## Screening of crystals that contain aluminium for a given bulk modulus

Among 9 crystals that contain aluminium, we searched for one with a bulk modulus of 40.0 GPa to within 5.0 GPa. Each candidate was calculated in turn with PBE as implemented in ABINIT 10.8.3. Earlier calculations provide the formation energy for every candidate. These values are given in the following table.

```
candidate     structure  formation energy (eV/atom)
Al4AsP3             R3m                      -0.593
Al3BAs2P2          Pmm2                      -0.303
Al4AsP3           P-4m2                      -0.594
Al5GaN6            P31m                      -1.254
ScAl2GaN4            Pm                      -1.170
AlGaInP3           P3m1                      -0.403
AlInAu     half-Heusler                      -0.248
AlGaBiP            Pmm2                      -0.130
AlGaBiSb           Pmm2                      -0.057
```

In earlier results for crystals that contain aluminium, crystals whose formation energy is higher mostly have a lower bulk modulus. We rely on this trend when selecting candidates.

The first candidate was AlInAu, with a bulk modulus of 78.4 GPa. With the result above the target, we turned to AlGaBiSb, whose formation energy of -0.057 eV/atom is higher. It yielded 41.7 GPa. It is therefore the crystal that was looked for. The search required two runs.